For Ga4C (R-3m), the strain normal to the plane is to reach -0.247 %, within 0.050 %. The biaxial strain in the (0001) plane needed for this is found with r2SCAN calculations in GPAW. The available runs are limited to -1, -0.5, +0.5 and +1 %.

Starting at -1 %, the value is 0.536 %. The result so far is too high. Since a crystal that is stretched in a plane usually gets thinner across it, the next setting is +0.5 %. It gives -0.239 %. This lies close enough to the target of -0.247 %. The search stops after two runs.